We look for the pressure that brings the mean nearest-neighbour distance of Pd (fcc) to 2.724 Å, within 0.004 Å, calculating each setting with PBE in Quantum ESPRESSO. We can only run the calculations at 0, 5, 10, 15 and 20 GPa.

Run one is at 10 GPa. It gives 2.745 Å. Our value is too high, and pressure usually brings the atoms closer together. The search therefore moves to 20 GPa, where we get 2.708 Å.

A linear estimate based on the last two runs gives 15.7 GPa. Next is 15 GPa, the closest available setting, with a result of 2.725 Å. This meets the target of 2.724 Å within the tolerance. The search is complete.